### Controlling the electronic permittivity of WMoO6 (Amm2) through the pressure

To determine the pressure at which WMoO6 (Amm2) attains an electronic permittivity of 5.810, within 0.020, a series of PBE calculations was carried out in VASP. Only the settings 0, 1.5, 3, 4.5 and 6 GPa can be examined, as the runs are restricted to these values.

The first calculation, at 6 GPa, gives 6.094.
With the first run placed at one end of the range of settings and its result too high, the remaining candidates all lay on one side, and the following run, at 4.5 GPa, gave 6.017.
From the last two runs, a linear estimate puts the target at roughly 0.5 GPa. The closest setting that can be used is 0 GPa, where the value is 5.683.
A straight line through the last two results reaches the target at about 1.7 GPa. The nearest available setting is 1.5 GPa, which gives 5.817.
That result falls within the tolerance, which brought the search to an end.